# Al3GaO6 (R3): shear strain between [11-20] and [1-100] required for a target mean nearest-neighbour distance

We seek the shear strain between [11-20] and [1-100] at which the mean nearest-neighbour distance of Al3GaO6 (R3) reaches 1.8781 Å within 0.0008 Å, using calculations with MACE-MPA-0 in MACE 0.3.16. Runs exist for 0, +1.5, +3 and +4.5 % and for no other setting.

Starting at +1.5 %, the result is 1.8803 Å. This is too high, and one run does not show which way to go, so a second run is made at 0 %. It gives 1.8840 Å.

A linear estimate from the last two runs puts the target at about +2.4 %. The nearest setting available is +3 %, which gives 1.8764 Å. The target of 1.8781 Å falls between the results for +1.5 % and +3 %, two adjacent settings, and no available setting reaches it within tolerance. The closest run is +3 %, giving 1.8764 Å. Straight-line interpolation puts the target at roughly +2.3 %.